The density of Te (P3_121) is to reach 6.592 g/cm³, within 0.005 g/cm³, by a suitable choice of strain along [11-20] under uniaxial stress. Calculations with PBE+D3(BJ) in VASP 6.6.1 find it. Runs are possible only at -1.5, -0.75, 0, +0.75 and +1.5 %.

Start at 0 %: the result is 6.616 g/cm³.

Because stretching a crystal usually lowers its density, a result that is too high calls for +0.75 % next. It gives 6.592 g/cm³. This matches 6.592 g/cm³ within the tolerance, which ends the search.